At which biaxial strain in the (11-20) plane does the mean nearest-neighbour distance of HgCdSe2 (P3m1) reach 2.6404 Å, within 0.0020 Å? We answer this with PBE+D3 calculations in CP2K. Only a fixed set of settings can be used. These are -4.5, -3, -1.5 and 0 %.

The first run, at 0 %, gives 2.6669 Å. The last run gives a value that is too high. The next setting follows from the fact that stretching a crystal usually moves its atoms apart. It is −3 %, and it gives 2.6417 Å. This meets the target. The search is over after two runs.